Tuning the in-plane stress of PbS (rock salt) through the biaxial strain in the (001) plane

For PbS (rock salt), I determine with PET-OMat-S calculations in UPET 0.3.1 the biaxial strain in the (001) plane at which the in-plane stress comes to 1.453 GPa within 0.200 GPa. Calculations were feasible at -1.5, -0.75, +0.75 and +1.5 % and at no other setting.

I start at +1.5 % and obtain 1.754 GPa. At this point my result was too high. It is known that more stretching needs more tensile stress, so the next setting I chose was -0.75 %, and it yielded -1.048 GPa.

With the target bracketed by -0.75 % and +1.5 %, I try +0.75 %, which lies between the two, and find 0.918 GPa. I end this search without a suitable setting. The target of 1.453 GPa falls between the results of the neighbouring settings +0.75 % and +1.5 %, and both lie outside the tolerance. The better of them is +1.5 %, giving 1.754 GPa. A straight-line estimate between them puts the target near +1.23 %.